GaAlP2 (P-4m2): finding the share of P replaced by N that gives the wanted mean nearest-neighbour distance

At which share of P replaced by N does the mean nearest-neighbour distance of GaAlP2 (P-4m2) reach 2.284 Å, within 0.050 Å? I answered this with PET-OMat-S calculations in UPET. The only settings available for runs are 0, 25, 50, 75 and 100 %.

I started at 25 %, which gives 2.128 Å.

Too low so far. With only one point the direction is unclear, so the second run is at 50 %, giving 2.063 Å.

Moving that way made it worse, so I went to the other side, to 0 %, and got 2.383 Å.

The search ends without a match. The target of 2.284 Å lies between the results for 0 % and 25 %, which are neighbouring settings, but neither is within the tolerance. The closest is 0 %, with 2.383 Å. A straight line between the two results reaches the target at about 10 %.